Matching a wanted band gap within a set of crystals that contain aluminium

Calculations with LDA in GPAW 26.7.0 were made one candidate at a time to find which of 11 crystals that contain aluminium had a band gap of 3.816 eV, with a tolerance of 0.100 eV. The crystal structures had been relaxed beforehand with r2SCAN.

The mean atomic mass of each candidate was already known and is listed in the following table.

\begin{tabular}{lrr}
\hline
candidate & structure & mean atomic mass (u) \\
\hline
AlCu2Ag & R3m & 65 \\
Al4CO4 & Cmc2\_1 & 20 \\
Ta3Al5 & Pmmm & 85 \\
AlIn3As2P2 & Amm2 & 73 \\
AlCuAg2 & C2/c & 77 \\
Al2Ga3InN6 & R3 & 38 \\
Al2SbAs & P3m1 & 63 \\
MgAlInO4 & R3m & 33 \\
AlRe2B2 & Cmmm & 84 \\
YSc2AlInN5 & Imm2 & 39 \\
AlGa2SbAs2 & P3m1 & 73 \\
\hline
\end{tabular}

Among crystals that contain aluminium, a higher mean atomic mass had mostly gone with a smaller band gap in earlier results. The choice of candidates followed this trend. For AlCu2Ag, the first candidate, the band gap was 0.000 eV. Since the result was too low, the search moved to Al4CO4, a crystal with a lower mean atomic mass of 20 u. Its value was 3.857 eV. This crystal was therefore the one sought, and the search ended after two runs.